How the biaxial strain in the (001) plane is chosen to give MnAlInNi (P4/mmm) a wanted mean nearest-neighbour distance

The task is to find the biaxial strain in the (001) plane at which MnAlInNi (P4/mmm) has a mean nearest-neighbour distance of 2.6356 Å, within 0.0006 Å. For this, calculations are made with MACE-MPA-0 in MACE. Runs are restricted to a fixed set of settings, namely 0, +1, +2 and +3 %.

First, the calculation is run at +1 %, giving 2.6311 Å.

A value that is too low has been obtained. As stretching a crystal usually moves its atoms apart, the next run is made at +3 %. This run yields 2.6409 Å.

From the last two runs, a straight line gives about +1.9 % for the target. The closest available setting, +2 %, is chosen, and 2.6352 Å is found.

The target is therefore met within the tolerance, and the search ends here after three runs.